This search determined the pressure at which the lattice parameter c of Si3GeO8 (Pmmm) equalled 5.931 Å within 0.007 Å, using PBEsol in VASP. Only the settings 0, 5, 10 and 15 GPa were open to calculation.

The first run, at 0 GPa, gave 6.033 Å. 5 GPa was tried next and gave 5.989 Å. It had been chosen because the value was too high and because pressure usually shortens the lattice parameters. A straight line through the last two runs reached the target at about 11.6 GPa. The nearest available setting, 10 GPa, gave 5.950 Å. The direction was right but the step too short, and a run further on, at 15 GPa, followed, giving 5.915 Å. The search ended without a matching setting. Between 10 GPa and 15 GPa, which were adjacent, the results bracketed 5.931 Å without either lying within the tolerance. The nearest value, 5.915 Å, belonged to 15 GPa. A straight line through both results crossed 5.931 Å near 12.7 GPa.